Among 11 niobium-doped crystals that contain carbon, we search for one whose change in volume per atom is 0.739 % within 0.090 %. The candidates are calculated one by one with PBE, using Quantum ESPRESSO. The candidates and their distance to the site's neighbours, as known from earlier calculations, are these:

```
candidate  crystal structure                                                                defect  mean distance to neighbours (Å)
Zr2Hf3C5                R-3m                                            Nb-doped, cell of 30 atoms                            2.287
ZrTi2VC4                Pmmm                                            Nb-doped, cell of 32 atoms                            2.196
ZrTaC2                P4/mmm                                            Nb-doped, cell of 32 atoms                            2.310
TiSiC2                   R3m                                            Nb-doped, cell of 28 atoms                            2.045
CrC                rock salt                                            Nb-doped, cell of 32 atoms                            2.142
Zr4CN3                  R-3m                                            Nb-doped, cell of 32 atoms                            2.292
ZrHfCN                   R3m                                            Nb-doped, cell of 28 atoms                            2.301
TaSiC2                  P3m1  Nb-doped, +1.5% biaxial strain in the (0001) plane, cell of 32 atoms                            2.101
Hf2TiC3                P-3m1                                            Nb-doped, cell of 24 atoms                            2.244
TiTa3C4                Pm-3m                                            Nb-doped, cell of 32 atoms                            2.258
HfWCN                   P3m1                                            Nb-doped, cell of 36 atoms                            2.313
```

In niobium-doped crystals that contain carbon, as earlier results show, the change in volume per atom mostly decreases as the distance to the site's neighbours becomes larger. This served as our guide in the search.

We start with Nb-doped TaSiC2, which gives 0.005 %. To bring the value up, we take Nb-doped TiSiC2, which has a smaller distance to the site's neighbours (2.045 Å). This gives 0.732 %. With 0.732 %, Nb-doped TiSiC2 is within tolerance, so it is the answer. In total we needed two runs.